This search finds the pressure for which the density of Ba2ZrRuO6 (P4/mmm) equals 6.71 g/cm³ within 0.01 g/cm³. Calculations: r2SCAN, VASP. The search is limited to 0, 1.5, 3, 4.5 and 6 GPa. Runs at other settings are not possible.

At 4.5 GPa, the first run gives 6.88 g/cm³. The current value is too high, and pressure raises the density. We therefore try 1.5 GPa and get 6.77 g/cm³. A straight line through the last two runs reaches the target near −0.1 GPa. The closest available setting is 0 GPa, which gives 6.71 g/cm³. This is within the tolerance, so the search ends.